Target: a uniaxial stress of 1.285 GPa ± 0.300 GPa for Al8Sb3As3P2 (P3m1). Parameter varied: strain along [0001] under uniaxial stress. Method: PET-MAD-S 1.6, UPET. The protocol allows calculations at -2.4, -1.2, +1.2 and +2.4 % and at no intermediate or further settings.

An initial run at +2.4 % returns 2.892 GPa.

At this stage the result is too high, and more stretching needs more tensile stress. Setting +1.2 % is therefore run next. It gives 1.456 GPa. This is within the tolerance, and the search ends.